The task is to identify which of 13 films that contain magnesium has an ionisation energy of 4.6 eV within 0.1 eV. Candidates are calculated one after another with PBE, using GPAW. The crystal structures were relaxed beforehand with r2SCAN. The band gap of each candidate, known from earlier calculations, is listed in the following table.

| candidate | crystal structure | film | band gap (eV) |
|---|---|---|---|
| MgGeN2(11-20) | R3m | 9.6 Å | 0.773 |
| MgSe(001) | rock salt | 5.4 Å | 2.382 |
| MgCd2Te2Se(010) | Cm | 9.0 Å | 1.798 |
| MgPbS2(010) | Pmmn | 14.2 Å | 1.392 |
| MgZn2Se3(010) | Imm2 | 18.3 Å | 1.934 |
| Mg2PCl(11-20) | P-6m2 | 9.0 Å | 1.795 |
| MgTe(11-20) | wurtzite | 9.2 Å | 2.708 |
| MgS(001) | rock salt | 10.4 Å | 2.962 |
| MgSb2O6(100) | P4_2/mnm | 9.4 Å | 1.770 |
| MgHgTeSe(11-20) | R3m | 8.9 Å | 1.477 |
| KMgBi(100) | P4/nmm | 12.2 Å | 0.438 |
| MgF2(001) | Pa-3 | 9.9 Å | 5.727 |
| MgCdSeS(11-20) | P3m1 | 8.3 Å | 2.347 |

Among films that contain magnesium, earlier results indicate that the ionisation energy is mostly higher where the band gap is larger. This trend was used in selecting candidates.

1. Starting with MgTe(11-20), a value of 5.9 eV is obtained.
2. Since the value is too high, the search moves to a smaller band gap. For MgPbS2(010), with 1.392 eV, 4.7 eV is obtained.

This crystal is thus the one sought, and no further candidates were calculated. In total, two runs were made.